The transverse strain of SiC (P6_3mc) should come to -0.067 % (tolerance 0.010 %). The strain along [1-100] under uniaxial stress is varied, and each setting is calculated with PBE in VASP 6.6.1. Calculations are limited to -1, -0.5, +0.5 and +1 %.

First run at -0.5 %: 0.072 %. A crystal that is stretched in one direction usually shrinks across it. With the value too high, that points to +1 % as the next setting. Result: -0.139 %. The last two runs, joined by a straight line, put the target near +0.49 %. Next is +0.5 %, the nearest available, with -0.070 %. That is within the tolerance of the target, so the search stops here.